# Selecting from selenium vacancies in crystals that contain selenium by defect formation energy

The aim is to find, among 13 selenium vacancies in crystals that contain selenium, a crystal whose defect formation energy is 2.507 eV to within 0.080 eV. Candidates are calculated one after another using SevenNet-l3i5 in SevenNet 0.13.0. Values of the outward shift of the neighbours, known from earlier calculations, are listed for all candidates below.

| candidate | crystal structure | defect | mean outward shift of neighbours (Å) |
|---|---|---|---|
| MgZnCd4Se6 | Cm | Se vacancy (site 5 of 6), cell of 35 atoms | -0.343 |
| Pb2SeS | R-3m | Se vacancy, cell of 51 atoms | 0.106 |
| TaWSe4 | – | Se vacancy (next to 1 Ta and 2 W), sheet, cell of 35 atoms | 0.093 |
| ZnCd2SeS2 | P3m1 | Se vacancy, cell of 23 atoms | -0.326 |
| SnSeS | – | Se vacancy, sheet, cell of 35 atoms | 0.296 |
| Li3PSe2S2 | C2 | Se vacancy, cell of 31 atoms | 0.329 |
| MgZn3CdSe5 | Imm2 | Se vacancy (site 2 of 5), cell of 29 atoms | -0.185 |
| WSeS | – | Se vacancy, sheet, cell of 35 atoms | 0.059 |
| Na2SeO | P4/mmm | Se vacancy, cell of 31 atoms | 0.156 |
| Ga2Se3 | I4_1md | Se vacancy (3-fold site), cell of 39 atoms | 0.088 |
| WTeSe | – | Se vacancy, sheet, cell of 35 atoms | 0.001 |
| Li2Se | Immm | Se vacancy, +0.5% biaxial strain in the (110) plane, cell of 23 atoms | 0.233 |
| GaSe | – | Se vacancy, sheet, cell of 35 atoms | 0.351 |

Previous calculations on selenium vacancies in crystals that contain selenium show that a lower defect formation energy is mostly found together with a larger outward shift of the neighbours. The next candidate is chosen with this in mind. The first result, for the Se vacancy in WSeS, is 1.978 eV. The value lies below the target. Moving to a smaller outward shift of the neighbours, the next choice is the Se vacancy in WTeSe (outward shift of the neighbours: 0.001 Å), with the result 2.420 eV. The result is too low, so a crystal with a smaller outward shift of the neighbours is taken next: the Se vacancy in ZnCd2SeS2, with an outward shift of the neighbours of -0.326 Å. It gives 2.299 eV. The value for the Se vacancy in ZnCd2SeS2 runs counter to the rule of thumb, moving away from the target. Outward shift of the neighbours is therefore not the sole guide, and further candidates are considered. Being too low, the last result points to a smaller outward shift of the neighbours. The Se vacancy in MgZnCd4Se6, with -0.343 Å, is calculated next and gives 2.499 eV. This crystal therefore meets the requirement, and the search concludes after four runs.